Finding the biaxial strain in the (10-10) plane that gives NiRuGe4 (R-3m) a target density

For NiRuGe4 (R-3m), we search for the biaxial strain in the (10-10) plane that gives a density of 7.77 g/cm³ within 0.01 g/cm³, using r2SCAN in VASP. A run is possible at -1, 0, +1 and +2 %, and at no setting in between or beyond.

Starting at +2 %, the calculation gives 7.67 g/cm³. Because the value is too low and stretching a crystal usually lowers its density, the search chooses 0 % next. That run returns 7.77 g/cm³. With this result inside the tolerance, the search is complete.